Matching a wanted transverse speed of sound within crystals of space group R-3m

We search 12 crystals of space group R-3m for a transverse speed of sound of 5.107 km/s, within 0.100 km/s, calculating one candidate at a time with PET-OMAD-S in UPET. The table lists the volume per atom of every candidate, taken from earlier calculations.

| candidate | volume per atom (Å³) |
|---|---|
| Ca2AsBr | 27.3 |
| Ca2AsI | 29.8 |
| YScAl2N4 | 10.5 |
| LuY2B6 | 11.5 |
| Mg4ZnSb | 23.7 |
| CaSi2 | 21.9 |
| NaHF2 | 12.1 |
| Nb2WMo2 | 16.2 |
| Mg2PI | 23.1 |
| YZn | 24.0 |
| TaW6Mo | 15.9 |
| Bi4Se3 | 29.6 |

Within crystals of space group R-3m, earlier results link a larger volume per atom to a lower transverse speed of sound in most cases. This points the search to the next candidate.

Starting with NaHF2, we obtain a transverse speed of sound of 2.310 km/s.

The last value is too low. A smaller volume per atom points to YScAl2N4, at 10.5 Å³, which gives 5.088 km/s.

With a value this close to the target of 5.107 km/s, this crystal is the answer, found after two runs.